# Target minimum optical phonon frequency: a search among crystals of space group R3m that contain phosphorus

The question is which of 9 crystals of space group R3m that contain phosphorus has a minimum optical phonon frequency of 29.17 cm⁻¹, within 3.00 cm⁻¹. We calculate the minimum optical phonon frequency one candidate at a time with GFN1-xTB in tblite. We already have the bulk modulus of every candidate from earlier calculations. The table sums it up.

| candidate | bulk modulus (GPa) |
|---|---|
| Al2Ga5As6P | 54.17 |
| Al5As4P | 67.97 |
| AlIn4P5 | 67.51 |
| Al6GaP7 | 68.32 |
| AlGa4As4P | 59.15 |
| B4As2PN | 186.52 |
| In5P4N | 65.80 |
| Al4GaAs4P | 65.41 |
| B4P3N | 192.30 |

For crystals of space group R3m that contain phosphorus, earlier results point to a trend: the bulk modulus and the minimum optical phonon frequency mostly rise together. So a higher bulk modulus suggests a higher minimum optical phonon frequency, and we pick accordingly.

For the first candidate, B4As2PN, the minimum optical phonon frequency is 109.95 cm⁻¹.

Since the value is too high, we try Al6GaP7, which has a lower bulk modulus of 68.32 GPa. Result: 47.15 cm⁻¹.

That is too high, so we move to a crystal with a lower bulk modulus: Al2Ga5As6P, at 54.17 GPa. It gives 28.99 cm⁻¹.

The search is done, since this crystal is the match. Total: three runs.